At which share of Ta replaced by V does TaB2 (P6/mmm) have a shear modulus of 211 GPa? A deviation of up to 2 GPa is accepted. The search uses PBEsol calculations run in VASP. Runs are possible only at the following settings: 0, 33.3, 66.7 and 100 %.

The search starts at 66.7 %. The result is 232 GPa. The result lies above the target. The direction of change is not yet known. A second run follows at 33.3 %. It gives 222 GPa. The last change helped but fell short. The next setting, 0 %, lies further in the same direction. It gives 212 GPa. This value is within the tolerance around the target of 211 GPa. The search is complete after three runs.